A scan over the strain along [010] under uniaxial stress to reach a wanted uniaxial stress for ZrHf3SeS7 (Cm)

For ZrHf3SeS7 (Cm), we look for the strain along [010] under uniaxial stress at which the uniaxial stress comes to -1.3 GPa within 0.3 GPa. All runs use PET-OMat-S+D3(BJ) and are done in UPET. Runs can be done at -2.4, -1.2, +1.2 and +2.4 %, but not at any setting in between or beyond.

The search begins at -2.4 %, with a result of -3.2 GPa.

The current result is too low. Given that more stretching needs more tensile stress, the setting -1.2 % is the sensible next step, and it yields -1.5 GPa.

That falls close enough to -1.3 GPa, and the search is done.